Runs with PBE in VASP search for the biaxial strain in the (110) plane that brings the maximum atomic spin moment of ReTe2 (Pa-3) to 0.56 μB, within 0.01 μB. Runs are possible only at -1.6, -0.8, 0, +0.8 and +1.6 %.

Starting at +1.6 % yields 0.69 μB. Already at an end of the range, the first run gave a value that is too high. That leaves settings on one side only. Next is +0.8 %, which gives 0.65 μB. The last two results, joined by a straight line, point to about -1.00 %. At -0.8 %, the closest setting, the value is 0.59 μB. From the last two runs, a linear estimate gives roughly -1.60 %. -1.6 % is the nearest setting on offer, and it yields 0.56 μB. This lies within the tolerance. Done in four runs.